Screening crystals of the NiAs type for lattice parameter a

Which of 10 crystals of the NiAs type has a lattice parameter a of 3.411 Å, to within 0.030 Å? The lattice parameter a is obtained candidate by candidate from PBEsol calculations in VASP 6.6.1.

The candidates and their previously known mean atomic mass are as follows.

\begin{tabular}{lr}
\hline
candidate & mean atomic mass (u) \\
\hline
BiSe & 143.98 \\
AgAu & 152.42 \\
YN & 51.46 \\
CdSe & 95.69 \\
GaSb & 95.74 \\
CdS & 72.23 \\
CdTe & 120.00 \\
TiAs & 61.39 \\
AlRh & 64.95 \\
CoSn & 88.82 \\
\hline
\end{tabular}

The choice of candidates rests on a trend seen in earlier results for crystals of the NiAs type, where a higher mean atomic mass mostly comes with a larger lattice parameter a.

AlRh is taken first and gives 2.848 Å.

The value lies below the target. The search therefore moves to CdTe, with a higher mean atomic mass of 120.00 u, and obtains 4.243 Å.

By a linear estimate, the target corresponds to a mean atomic mass of about 87.17 u. CoSn, whose mean atomic mass of 88.82 u is nearest among the remaining candidates, yields 3.834 Å.

A result above the target calls for a crystal with a lower mean atomic mass. The next candidate, CdS (72.23 u), gives 3.815 Å.

The search ended without a match. The results so far and the rule that guided the search place the wanted crystal at a mean atomic mass between 64.95 u and 72.23 u, but none of the untried candidates lies in that range. The closest result was that of CdS, at 3.815 Å.